Which of 13 crystals that contain magnesium has a band gap of 1.3 eV, within 0.1 eV? The band gap is calculated for one candidate at a time. The calculations use r2SCAN in VASP 6.6.1. The crystal structures were relaxed beforehand with LDA. For each candidate, the mean atomic mass is known in advance. It is shown below.

| candidate | structure | mean atomic mass (u) |
|---|---|---|
| MgCdSe2 | R3m | 74 |
| MgSn2O5 | Cmcm | 43 |
| Mg2CdO3 | P-3m1 | 35 |
| MgZn4S5 | R3m | 45 |
| MgZnSe2 | R3m | 62 |
| MgTi2O5 | Cmcm | 25 |
| MgV2CdO7 | C2 | 32 |
| MgSn2O4 | C2/m | 47 |
| MgZn4CdS6 | R3m | 49 |
| Mg3ZnCd4S8 | Pm | 53 |
| MgS | P6_3mc | 28 |
| Mg2SO | I-42d | 24 |
| MgHgSe2 | R3m | 96 |

Among crystals that contain magnesium, a higher mean atomic mass mostly goes with a smaller band gap. Earlier results show this. We use it to pick the next candidate.

MgZn4S5 is calculated first. The result is 3.0 eV. That is too high. So the next crystal should have a higher mean atomic mass. The choice is MgHgSe2, with a mean atomic mass of 96 u. It gives 0.7 eV. The value falls short. So the search moves to a lower mean atomic mass. Next is MgCdSe2, with 74 u. It yields 2.0 eV. In all, three runs were made. None of them gave the wanted crystal. By the rule that guided the search, its mean atomic mass should be between 74 u and 96 u. No untried candidate has a mean atomic mass in that range. The closest value, 0.7 eV, was found for MgHgSe2.